The biaxial strain in the (11-20) plane at which the mean nearest-neighbour distance of Mg2TeS (P3m1) reaches 2.563 Å, within 0.002 Å, is determined from calculations with PBE in SIESTA. Only the settings -2, -1, 0, +1 and +2 % could be sampled in the runs.

A first run at 0 % gives 2.576 Å. The last value was found to be too high. This points to the side of −2 %, because stretching a crystal usually moves its atoms apart, and a value of 2.555 Å was obtained with that setting. A straight line through the last two results reaches the target at about −1.2 %. The nearest available setting, −1 %, gives 2.564 Å. The target value, 2.563 Å, is thus reached within the tolerance, and the search was stopped.